We search among 10 crystals of space group P-4m2 that contain oxygen for one whose maximum zone-centre phonon frequency without LO shift equals 645 cm⁻¹ to within 9 cm⁻¹. Each candidate is calculated in turn, using PBEsol in VASP. From earlier calculations, we know the volume per atom of each candidate. The values are collected in the table below.

| candidate | volume per atom (Å³) |
|---|---|
| LaTaO4 | 12.299 |
| CdCuO2 | 11.734 |
| ZnCuO2 | 11.521 |
| NbInO4 | 11.154 |
| ZnHgO2 | 14.381 |
| TiGeO4 | 9.707 |
| CaCdO2 | 16.653 |
| YTaO4 | 11.244 |
| HfVO4 | 9.946 |
| MgHg3O4 | 15.970 |

Among crystals of space group P-4m2 that contain oxygen, a larger volume per atom has mostly gone together with a lower maximum zone-centre phonon frequency without LO shift in earlier results, and the search uses this to decide which candidate to try.

Taking CaCdO2 first, we obtain 429 cm⁻¹. Since the value lies below the target, we turn to a crystal with a smaller volume per atom, namely CdCuO2 with 11.734 Å³, and obtain 565 cm⁻¹. Because the last value is too low, the next candidate should have a smaller volume per atom. HfVO4, at 9.946 Å³, is chosen and yields 700 cm⁻¹. A straight line through the last two results puts the target at a volume per atom of about 10.674 Å³. Of the candidates left, NbInO4 comes nearest, at 11.154 Å³, and it gives 651 cm⁻¹. With that, the search is over, since this crystal matches the target within the tolerance after four runs.